Which of the crystals of space group P6_3mc meets a target band gap

This search uses LDA in GPAW to calculate the band gap of 11 crystals of space group P6_3mc, one at a time, until one comes to 1.566 eV within 0.080 eV. The structures used here had been relaxed beforehand with a different method, r2SCAN. The table below gives the known mean atomic mass of each candidate.

| candidate | mean atomic mass (u) |
|---|---|
| ZnSe | 72.2 |
| Na6ZnSe4 | 47.2 |
| GePb3C2 | 119.7 |
| AlGaInAs3 | 72.7 |
| KSnAs | 77.6 |
| HfSiC2 | 57.6 |
| HfGeO4 | 52.5 |
| TiSiC2 | 25.0 |
| ZnS | 48.7 |
| K6ZnS4 | 38.9 |
| MgCd2S3 | 57.6 |

In earlier results for crystals of space group P6_3mc, a smaller band gap mostly came with a higher mean atomic mass, so the mean atomic mass serves as a guide. The search opens with ZnSe, and the result is 1.109 eV. Too low, so the next pick has a lower mean atomic mass. That is HfSiC2, at 57.6 u, and it comes out at 1.058 eV. The value for HfSiC2 drifted away from the target despite its mean atomic mass. So mean atomic mass is not all that matters, and the search carries on. Since the value falls short, we turn to Na6ZnSe4, with a lower mean atomic mass of 47.2 u. The result is 1.518 eV. That matches 1.566 eV closely enough, so this crystal is the one.